Choice of pressure for a target mean nearest-neighbour distance in ZrTiGe2O6 (I4mm)

The question is which pressure gives ZrTiGe2O6 (I4mm) a mean nearest-neighbour distance of 1.9224 Å, allowing a deviation of 0.0010 Å. I answer it with GPAW, at the PBEsol level. For this question I am restricted to runs at 0, 5, 10 and 15 GPa.

The first run, at 5 GPa, gives 1.9408 Å. So far the result is too high. It is known that pressure usually brings the atoms closer together. This points me to 15 GPa, and that run gives 1.9226 Å. The result falls inside the tolerance, and I stop the search at this point.